At which pressure does the band gap of MgCdSn2O6 (R3) reach 1.83 eV, within 0.02 eV? This is answered here by calculations with PBE in GPAW 26.7.0. For reference, the available settings are 0, 4, 8 and 16 GPa, and no others.

Starting at 0 GPa, the calculation gives 1.69 eV. Since the first run already used the outermost setting and fell short, only one side of the range is left to try. With 8 GPa, the value comes out at 1.93 eV.

A linear estimate based on the two most recent runs points to about 4.7 GPa. Running at the nearest setting, 4 GPa, gives 1.82 eV. This lies within the tolerance, so the search ends after three runs.